Using GPAW with PBE, runs at several values of the share of Br replaced by Cl are made until the ionisation energy of PbBr2 (single layer) is within 0.02 eV of 7.26 eV. Runs are available only at the following settings: 0, 33.3, 50, 83.3 and 100 %.

Starting at 33.3 %, the calculation gives 7.08 eV.

The result falls short of the target. A second run at 83.3 % is needed to see which way to go, and it gives 7.25 eV.

This result is close enough to the target of 7.26 eV, and the search stops after two runs.